The task is to find the strain along [001] under uniaxial stress at which Sr2TiNbO6 (P4/mmm) has a mean nearest-neighbour distance of 2.146 Å. A deviation of 0.001 Å is allowed. Each run is a calculation with PBE, done in the unnamed code. The runs can be done at -2, -1, 0, +1 and +2 %. No other settings are possible.

The first setting is +1 %. The value there is 2.151 Å. The value so far is too high. We know that stretching a crystal usually moves its atoms apart. So the next setting is 0 %, on the side this points to. It gives 2.146 Å. That is within the tolerance, and no further run is needed.